Finding the biaxial strain in the (0001) plane that gives AuSn (NiAs type) its wanted density

This search asks at which biaxial strain in the (0001) plane AuSn (NiAs type) reaches a density of 11.89 g/cm³, within 0.03 g/cm³. GPAW with PBEsol+D3(BJ) supplies the values. Only the settings -2, -1, 0, +1 and +2 % are available for a run, and the search stays within them.

The first run, at 0 %, gives 12.05 g/cm³. At this point the value is too high. The next run uses +1 %, because stretching a crystal usually lowers its density, and it gives 11.89 g/cm³. That is close enough to the target of 11.89 g/cm³, and the search ends here.